Calculations with PBE in Quantum ESPRESSO 7.5 were used to determine the share of P replaced by N for which Ga4AsP3 (Pmm2) reaches a density of 5.819 g/cm³, within 0.070 g/cm³. The available runs are restricted to 0, 33.3, 66.7 and 100 %, and intermediate settings were not computed.

The search began at 0 %, where the value is 4.317 g/cm³.

With the first run at an extreme setting giving too low a value, there was only one way to go, and 66.7 % was run next, giving 5.191 g/cm³.

The last step helped but did not go far enough, so 100 %, further along, came next and gave 5.809 g/cm³.

This lies within the tolerance around the target of 5.819 g/cm³, so the search ends after three runs.